Using PBE in VASP, I went through 16 crystals that contain fluorine one at a time to find one with a density of 4.46 g/cm³, allowing 0.20 g/cm³.

Here is the mean atomic mass for each candidate, which was known beforehand.

```
candidate	structure	mean atomic mass (u)
La3Si2F	P6/mmm	82
LiHF2	R-3m	11
KF	P4mm	29
MgCdF4	P-6m2	35
InAgF2	P-3m1	65
CrF	P4/mmm	35
MgCdF4	P6/mmm	35
Ge5F	Cmmm	64
HfNbF3	Amm2	66
WCl2F4	P-1	47
BaF2	fluorite	58
CaF2	P4/mmm	26
HfSiF	P4/nmm	75
K3HF4	Pmmm	24
NaYHf2F6	Fm-3m	58
TiClF	P6_3mc	34
```

Among crystals that contain fluorine, earlier results showed mean atomic mass and density mostly rising together: a higher mean atomic mass usually meant a higher density. This guided the choice. My first pick was TiClF, with a result of 3.16 g/cm³. The result fell short, so the next pick was WCl2F4, which has a higher mean atomic mass (47 u). That gave 3.14 g/cm³. The step to WCl2F4 led away from the target, against expectation, so the mean atomic mass did not tell the whole story. The search continued. Since the value was too low, I went for Ge5F, with a higher mean atomic mass of 64 u. It came out at 4.33 g/cm³. The answer was Ge5F, at 4.33 g/cm³ against a target of 4.46 g/cm³, found after three runs.